At which pressure does the lattice parameter c of Si11Ge3 (Imm2) come to 38.6672 Å, within 0.0400 Å? This is found out here by a series of calculations with PBE, carried out in CP2K. It should be kept in mind that runs are possible at 0, 1.5, 3 and 6 GPa and at no other settings.

The search is started at 1.5 GPa, where 38.4185 Å is obtained. A value that is too low has been obtained. As pressure usually shortens the lattice parameters, the next run is made at 0 GPa. This run yields 38.6448 Å. The difference from the target, 38.6672 Å, is now within the tolerance, so the search can be ended.